Runs with r2SCAN in VASP 6.6.1 are used to find the pressure at which NaLaSn2O6 (Fm-3m) reaches a lattice parameter a of 8.03 Å. A deviation of up to 0.01 Å is accepted. The settings available for runs are 0, 2.5, 5, 7.5 and 10 GPa, and no others.

At 0 GPa, the first run yields 8.06 Å. So far the result is too high. Since pressure usually shortens the lattice parameters, the next run uses 5 GPa. The result is 7.99 Å. Drawing a straight line through the last two results gives about 2.1 GPa. The nearest setting we can use is 2.5 GPa. There the value is 8.03 Å. The tolerance is met, so the search ends. It took three runs in total.